### Finding the biaxial strain in the (0001) plane that gives GaIn2N3 (P-3m1) the wanted in-plane stress

Here the target is an in-plane stress of -9.08 GPa for GaIn2N3 (P-3m1), within 0.80 GPa, and the quantity we vary is the biaxial strain in the (0001) plane. Calculations are done with PET-OMat-S+D3(BJ) in UPET 0.3.1. Keep in mind that calculations are available only at -2, -1, +1 and +2 %, so the answer has to be one of these settings.

The first run, at -1 %, gives -4.34 GPa. So far the result is too high. Recall that more stretching needs more tensile stress. Following that, we try -2 % next and obtain -8.97 GPa. This is within the tolerance, so the search stops here.